Which of 12 crystals that contain aluminium has a minimum direct gap of 3.71 eV, within 0.20 eV? The minimum direct gap is calculated for one candidate at a time. The calculations use HSE06 in VASP. The structures came from an earlier relaxation. That relaxation used r2SCAN. For each candidate, the mean atomic mass is known in advance. It is shown below.

| candidate | structure | mean atomic mass (u) |
|---|---|---|
| ScAlN2 | P4/mmm | 24.99 |
| Al3Ga3Sb5As | P3m1 | 81.15 |
| AlGaTe2 | I4/mcm | 87.98 |
| LaScAl2O6 | P4/mmm | 33.38 |
| LuScAl2O6 | P2_1/c | 36.99 |
| Al2GaP2N | Imm2 | 33.27 |
| Ga3AlAs4 | P-43m | 66.98 |
| Ba4Y2ScAlSe10 | Cm | 88.27 |
| AlN | P4_2/mnm | 20.49 |
| AlSb | P4_2/mnm | 74.37 |
| TiAlCN | P3m1 | 25.22 |
| ScAl2BN4 | P3m1 | 20.72 |

Earlier results cover crystals that contain aluminium. In them, the minimum direct gap is mostly smaller where the mean atomic mass is higher. This helps decide which candidate to try.

1. Ga3AlAs4 is calculated first. The result is 1.69 eV.
2. Too low. The next candidate needs a lower mean atomic mass. That is Al2GaP2N, at 33.27 u. Its result is 1.64 eV.
3. Against the rule of thumb, Al2GaP2N moved the result away from the target. The mean atomic mass is not the only factor. The search continues. A value that is too low calls for a lower mean atomic mass, so AlN, whose mean atomic mass is 20.49 u, is calculated next, giving 5.25 eV.
4. A linear estimate points to a mean atomic mass of roughly 25.94 u. Of the remaining crystals, TiAlCN is closest, with 25.22 u. The calculation gives 1.63 eV.
5. A straight line through the last two results puts the target at a mean atomic mass of about 22.50 u. Among the crystals left, ScAl2BN4 comes nearest, at 20.72 u. It gives 3.59 eV.

The search ends here. This crystal is the one sought.